**W3MoSeS7 (P3m1): adjusting biaxial strain in the (0001) plane to reach a required volume per atom**

At which biaxial strain in the (0001) plane does the volume per atom of W3MoSeS7 (P3m1) reach 18.773 Å³, within 0.040 Å³? This is answered by calculations with MACE-MPA-0+D3(BJ) in MACE. The admissible settings are -1, 0, +1 and +2 %, and no values between them are computed.

A first calculation at 0 % gives 18.211 Å³.
Result so far: too low. Physical basis for the next step: stretching a crystal usually gives it more volume. Next setting: +2 %, giving 18.757 Å³.
The target is reached within the tolerance after two runs, and the search ends here.